Searching crystals that contain aluminium for a target band gap

We look for a band gap of 1.22 eV, within 0.05 eV, among 10 crystals that contain aluminium. Each candidate is calculated in turn with r2SCAN in the unnamed code.

For each candidate, the mean nearest-neighbour distance is already available from earlier work. The table lists them.

\begin{tabular}{lr}
\hline
candidate & mean nearest-neighbour distance (Å) \\
\hline
Al3GaSb4 (R3m) & 2.67 \\
AlCu2Mo3 (P4/mmm) & 2.64 \\
Ta2Al5Ag (P4/mmm) & 2.75 \\
Sc3AlN4 (I4/mmm) & 2.15 \\
Al2Se3 (Immm) & 2.51 \\
InAlN2 (R3m) & 1.95 \\
TiNbAl2 (P4/mmm) & 2.82 \\
TaAl2Ru (I-4m2) & 2.76 \\
Al2Ru (CdI2 type) & 2.54 \\
LuAlGa2O6 (Cm) & 1.86 \\
\hline
\end{tabular}

For crystals that contain aluminium, earlier results suggest that mean nearest-neighbour distance and band gap move in opposite directions: a larger mean nearest-neighbour distance usually means a smaller band gap. This is how the candidates are chosen.

1. The first candidate is LuAlGa2O6, with a band gap of 3.14 eV.
2. Since the value lies above the target, we take Al2Ru, whose mean nearest-neighbour distance is larger at 2.54 Å. Its result is 0.00 eV.
3. The result is too low. We move to a crystal with a smaller mean nearest-neighbour distance, Sc3AlN4 (2.15 Å), which gives 0.77 eV.
4. A linear estimate through the last two points gives a mean nearest-neighbour distance of about 1.92 Å. The remaining crystal closest to that is InAlN2, at 1.95 Å. It comes out at 1.24 eV.

This crystal is the one that was looked for, so the search stops here.